Screening crystals that contain selenium by density

Among 12 crystals that contain selenium, the target is a density of 6.709 g/cm³ to within 0.100 g/cm³. Calculations use PBE+D3(BJ) in GPAW and treat one candidate at a time. The following table gives the known mean atomic mass of every candidate.

| candidate | structure | mean atomic mass (u) |
|---|---|---|
| Sn3Se4S2 | P-1 | 82 |
| InSbSe3 | R3m | 95 |
| K4Ga4Se7S | P3m1 | 64 |
| WSeS | P-3m1 | 98 |
| Zr2Sn3Se5S5 | P3m1 | 73 |
| VW3Se6S2 | Pm | 95 |
| MoSnSe3S | P3m1 | 81 |
| VW3Se6S2 | P3m1 | 95 |
| SbAs3Te3Se3 | Pm | 97 |
| Bi5SbTe8Se | Cm | 151 |
| WSnSeS3 | P3m1 | 80 |
| Pt3Se5S | Cm | 112 |

Earlier results show a trend for crystals that contain selenium. Those whose mean atomic mass is higher mostly have a higher density, and this guides the selection.

First, Sn3Se4S2 is calculated. Its density is 5.546 g/cm³. Too low. Next is SbAs3Te3Se3, whose mean atomic mass is higher at 97 u. Result: 6.242 g/cm³. A linear estimate from the last two results points to a mean atomic mass near 107 u. The closest remaining candidate is Pt3Se5S, at 112 u, with 9.632 g/cm³. The last two results, on a straight line, place the target near a mean atomic mass of 99 u. We take WSeS, the closest of the rest at 98 u, and obtain 8.787 g/cm³. Based on the results so far and the search rule, the wanted crystal should have a mean atomic mass between 97 u and 98 u. None of the untried candidates lies in this range. The closest result was that of SbAs3Te3Se3, at 6.242 g/cm³.